Question: at which share of W replaced by Co does the lattice parameter a of TaWMo (P3m1) reach 4.45 Å, within 0.01 Å? Answered by calculations with EAM in LAMMPS. The admissible settings are 0, 33.3, 66.7 and 100 %, and no others.

Run 1 (33.3 %): 4.50 Å. The value is too high. One run does not give the direction, so a second run follows at 100 %: 4.39 Å.

The last two runs, joined by a straight line, put the target near 64 %. Run at 66.7 %, the closest available: 4.45 Å. The result lies within the tolerance around the target 4.45 Å. The search stops after three runs.